### Search over pressure for the volume per atom of Cu4AgAs3S4 (Pm)

Calculations with PBE in CP2K were used to find the pressure at which the volume per atom of Cu4AgAs3S4 (Pm) came to 18.64 Å³, to within 0.10 Å³. Runs were available for 0, 2, 4 and 8 GPa, and only for these.

At 0 GPa, the starting point, the result was 20.28 Å³. It is known that pressure lowers the volume per atom. With the value too high, 4 GPa was chosen next and gave 18.59 Å³.

The result lay within the tolerance of the target, so no further runs were made. By interpolating between the runs, the setting for exactly 18.64 Å³ was estimated at about 3.88 GPa.